## Screening crystals of space group Pmm2 that contain silicon for a target density

Question: which of 14 crystals of space group Pmm2 that contain silicon has a density of 9.54 g/cm³, within 0.20 g/cm³? The density is calculated with PBE in the unnamed code, one candidate at a time. Known mean atomic mass of the candidates:

| candidate | mean atomic mass (u) |
|---|---|
| CoNiSi2 | 43 |
| HfTi4Ta3Si8 | 71 |
| PtIr2RuSi8 | 75 |
| ZrTiMo2Si4 | 55 |
| Co2PtRuSi8 | 53 |
| Pt2SiGe | 123 |
| ZrHf4Ta3Si8 | 98 |
| NiIrSiGe | 88 |
| Hf2TiTaSi4 | 87 |
| Co5Pd3Si2Ge2 | 68 |
| Ti2TaVSi4 | 55 |
| Zr2HfSiO8 | 43 |
| Ta3Mo5Si8 | 78 |
| Hf4Ta3VSi8 | 96 |

Among crystals of space group Pmm2 that contain silicon, those whose mean atomic mass is higher have mostly shown a higher density in earlier results. The search uses this as a guide.

First candidate: PtIr2RuSi8, with a density of 7.99 g/cm³.

The result is too low. Next comes ZrHf4Ta3Si8, whose mean atomic mass is higher (98 u). It gives 9.58 g/cm³.

This is the crystal that was wanted, and the search ends.